Here the task is to find which biaxial strain in its plane gives Ga2SeS (single layer) a minimum direct gap of 2.521 eV, within 0.010 eV, and revPBE calculations in PySCF do the work. The geometries used here come from an earlier relaxation with PBEsol. Now, runs can be done at -2, -1, 0, +1 and +2 %, but not at any other setting.

Beginning at 0 %, the result is 2.457 eV. The value falls short, and with only one point we don't know which way to go. A second run at +1 % gives 2.228 eV.

That step went the wrong way, so the next run is at −1 % on the other side, giving 2.514 eV. This lands close enough to 2.521 eV, so we are done after three runs.